Finding the pressure that gives MgZnTe2 (R3m) a chosen lattice parameter c

For MgZnTe2 (R3m), we search for the pressure that gives a lattice parameter c of 21.916 Å, within 0.010 Å, using PET-MAD-S 1.6 as implemented in UPET. We compute this quantity only at 0, 0.5, 1 and 1.5 GPa.

The first run, at 1 GPa, gives 21.753 Å. Because pressure usually shortens the lattice parameters and the present value is too low, we choose 0.5 GPa as the next setting. It gives 21.832 Å. From a linear estimate, the target lies at about -0.03 GPa. The nearest setting we can use is 0 GPa, and it yields 21.915 Å. The result meets the tolerance, and no further runs are needed.